This search determines the strain along [001] under uniaxial stress that brings the minimum optical phonon frequency of TiGa (P4/mmm) to 197 cm⁻¹, within 1 cm⁻¹. Calculations use PBE and are performed in GPAW. Runs are available only at the following settings: -2.4, -1.2, 0, +1.2 and +2.4 %.

The first run is made at 0 % and gives 189 cm⁻¹.

This is below the target. One run does not show in which direction to move, so a second run is made at +2.4 %. It gives 181 cm⁻¹.

From a linear estimate the target lies at about -2.4 %. At -2.4 %, the nearest available setting, the value is 197 cm⁻¹.

The tolerance is met. No further runs are made.